Search over biaxial strain in the (0001) plane for a chosen volume per atom of Al3GaO6 (R-3)

The question is which biaxial strain in the (0001) plane brings the volume per atom of Al3GaO6 (R-3) to 8.544 Å³, within 0.030 Å³. Each run uses PET-MAD-S 1.6 in UPET 0.3.1. Only the settings -2, -1, 0, +1 and +2 % are available for runs.

Run one: +2 %, with 9.066 Å³. So far the result is too high, and stretching a crystal usually gives it more volume. The search therefore moves to +1 %: 8.934 Å³. On a straight line through the last two points, the target lies at about −2.0 %. A run at the nearest setting, −2 %, gives 8.546 Å³. The result lies within tolerance, and the search is complete after three runs.